**Finding the pressure that gives Si4Ge3Sn4C5 (P3m1) a chosen density**

For Si4Ge3Sn4C5 (P3m1), the density should reach 5.489 g/cm³, within 0.020 g/cm³. The pressure needed is found with LDA in CP2K 2026.2. Calculations are available only at 0, 1.5, 3 and 6 GPa.

Starting at 1.5 GPa, the value is 5.574 g/cm³.

So far the result is too high, and pressure raises the density. The search therefore continues with 0 GPa, giving 5.488 g/cm³.

This is within the tolerance, so the search ends after two runs.

Interpolation between the runs puts exactly 5.489 g/cm³ at about 0.02 GPa.